At which share of B replaced by Al does BP (zinc blende) reach a Debye temperature of 615 K, within 20 K? Runs with PET-OMAD-S in UPET answer this. The available settings are 0, 33.3, 66.7 and 100 %, and no others can be run.

The starting run, at 100 %, yields 518 K. Run one sat at the edge of the available settings and came out too low. With one side left to search, 33.3 % is next. Result: 757 K. A straight line through the last two runs reaches the target near 73 %. Nearest available setting 66.7 % gives 606 K. That meets the target of 615 K within tolerance. Search closed after three runs.